Target: a mean nearest-neighbour distance of 1.935 Å for MgZnAl4O8 (F-43m), give or take 0.001 Å. The setting to find is the biaxial strain in the (001) plane. Calculations are done with PBE in VASP. The available settings are 0, +0.75, +1.5 and +2.25 %. There are no runs at any other setting.

Starting point: 0 %, which gives 1.939 Å. Too high at an extreme setting means the search can only move one way. The next run uses +0.75 % and returns 1.935 Å. This lies within the tolerance of the target, and the search is done.